## Looking through crystals with the fcc structure for the right bulk modulus

The task here is to pick out, from 12 crystals with the fcc structure, one with a bulk modulus of 165.43 GPa to within 9.00 GPa. The bulk modulus is calculated one crystal after another, using r2SCAN+rVV10 in VASP. We already have the volume per atom for all candidates from earlier calculations:

| candidate | volume per atom (Å³) |
|---|---|
| Ni | 10.4 |
| Pt | 15.2 |
| Pd | 14.8 |
| Ti | 17.2 |
| Cu | 11.4 |
| Co | 10.7 |
| Au | 17.4 |
| Ru | 13.5 |
| Rh | 13.7 |
| Al | 15.8 |
| Ir | 14.2 |
| Ag | 17.0 |

The choice leans on earlier results for crystals with the fcc structure, where a larger volume per atom has mostly meant a lower bulk modulus.

I started with Pt, which gives a bulk modulus of 283.31 GPa. The result is above the target, so the next candidate should have a larger volume per atom. Au has 17.4 Å³ and comes out at 164.88 GPa. This crystal fits the target of 165.43 GPa. The search ends here.